The task is to find the biaxial strain in the (0001) plane giving SiGe (P3m1) a band gap of 0.632 eV, to within 0.040 eV. Runs are done with HSE06 in the unnamed plane-wave code. Only the settings 0, +1.5, +3 and +4.5 % are available for runs.

The first result, at 0 %, is 1.057 eV.

Since the first run, at an extreme setting, came out too high, settings on only one side are left. Next: +3 %, giving 0.641 eV. That lies within tolerance of the target of 0.632 eV. The search ends after two runs.